**A target band gap among crystals that contain cadmium**

The aim is to find, among 15 crystals that contain cadmium, one with a band gap of 2.860 eV to within 0.200 eV. Each candidate was calculated in turn with PBE0@PBE in GPAW 26.7.0. The crystal structures had been relaxed beforehand with r2SCAN. The table lists the known mean atomic mass of every candidate.

\begin{tabular}{lrr}
\hline
candidate & structure & mean atomic mass (u) \\
\hline
ZnCdSe2 & Cm & 84 \\
MgCdHgTe3 & Imm2 & 120 \\
BaSrCd4As4 & P-3m1 & 97 \\
CdAl2O4 & spinel & 33 \\
Cd4Se3S & P-43m & 90 \\
Cd5Hg3SeS7 & P3m1 & 92 \\
CdS & zinc blende & 72 \\
CaCdHg6S8 & P-42m & 101 \\
Zn2Cd9HgS12 & Cm & 72 \\
Al4CdO7 & C2/c & 28 \\
Mg3Zn2CdTe6 & P3m1 & 90 \\
MgZrCdGeO6 & R3 & 40 \\
CsCdAs3O6 & R3 & 51 \\
MgHfCdGeO6 & R3 & 48 \\
CdSi2SnO7 & C2 & 36 \\
\hline
\end{tabular}

Among earlier results for crystals that contain cadmium, those with a higher mean atomic mass mostly have a smaller band gap, which guides the choice here.

1. For MgCdHgTe3, the first candidate, the band gap is 1.912 eV.
2. That is too low, so next is a crystal with a lower mean atomic mass: CaCdHg6S8, at 101 u. It gives 1.665 eV.
3. The rule of thumb fails for CaCdHg6S8, whose result moved away from the target. Clearly the mean atomic mass is not the whole story, and the search continues. Since the value falls short, we chose ZnCdSe2, with a lower mean atomic mass of 84 u, and obtained 2.403 eV.
4. Too low. A lower mean atomic mass should help, so Zn2Cd9HgS12 (72 u) comes next, giving 2.801 eV.

So this is the one, and the search is complete after four runs.